# A search among crystals of space group I4/mmm for a given mean nearest-neighbour distance

We searched among 13 crystals of space group I4/mmm for one with a mean nearest-neighbour distance of 2.0423 Å, within 0.0200 Å, calculating the mean nearest-neighbour distance with LDA in SIESTA for one candidate at a time.

The mean atomic mass of each candidate is already known and is listed in the following table.

```
candidate  mean atomic mass (u)
Sr2MoO4                    47.9
Li3Ag2F5                   33.2
SrCo2Ge2                   70.1
Y2SeO2                     57.8
V2Al                       43.0
Re2W                      185.4
BaRh2B2                    73.0
V2In                       72.2
ZrH2                       31.1
V2Ga                       57.2
WAs2                      111.2
WGe2                      109.7
CuAuSn                    126.4
```

For crystals of space group I4/mmm, a higher mean atomic mass has mostly been found alongside a larger mean nearest-neighbour distance in earlier results, which informed the order in which candidates were examined.

1. The search started with V2Ga, whose mean nearest-neighbour distance comes out as 2.5341 Å.
2. This is above the target, so we turned to a crystal with a lower mean atomic mass, namely ZrH2 (31.1 u), which gives 2.0551 Å.

Its value matches the target of 2.0423 Å within the tolerance, so this is the crystal that was sought.